Screening crystals that contain oxygen by bulk modulus

Among 11 crystals that contain oxygen, one with a bulk modulus of 239.83 GPa is sought, within 5.00 GPa. The candidates are calculated one by one with rigid-ion Morse in LAMMPS 22 Jul 2025.

The following values of the volume per atom were calculated earlier. There is one per candidate.

```
candidate            volume per atom (Å³)
Mg3ZnCoO5 (Imm2)                      9.4
ZrZn2GeO6 (R3)                       10.5
BaSrZrTiO6 (F-43m)                   13.4
TiNi2SnO6 (R3)                       10.8
MgTiSnO5 (Cmc2_1)                    12.3
MgCoO2 (R3m)                         12.1
Ti2GeSnO8 (P3)                       23.4
TiO2 (rutile)                        10.5
MgCoGeO4 (Imma)                      10.5
LiAl5O8 (Pmna)                        8.6
Li2Al2SiGe3O12 (P1)                  10.6
```

Earlier results for crystals that contain oxygen show a trend. Those with a larger volume per atom mostly have a lower bulk modulus. This trend guides the choice of candidates. First, TiO2 is calculated. It gives 226.92 GPa. The value is too low. The next crystal, Mg3ZnCoO5, has a smaller volume per atom of 9.4 Å³. The result is 170.73 GPa. This goes against the rule of thumb. Mg3ZnCoO5 moved the result away from the target. Factors other than the volume per atom play a part. Since the value is too low, LiAl5O8 follows, its volume per atom being smaller at 8.6 Å³. It yields 241.88 GPa. This crystal is the one that was searched for.